What pressure gives Co (hcp) the density we are after

The aim was a density of 9.81 g/cm³ for Co (hcp), within 0.02 g/cm³, by adjusting the pressure. All runs were PBEsol calculations in Quantum ESPRESSO 7.5. The calculations can only be run at 0, 2.5, 5, 7.5 and 10 GPa.

To begin with I did a run at 2.5 GPa and got 9.54 g/cm³. Because pressure raises the density, a value that is too low tells you which side of the range to search. I therefore went to 7.5 GPa and got 9.73 g/cm³. Fitting a straight line to the last two runs points to about 9.6 GPa. The run at 10 GPa, as close to that as the settings allow, gave 9.81 g/cm³. That falls within the tolerance, so no further runs were needed.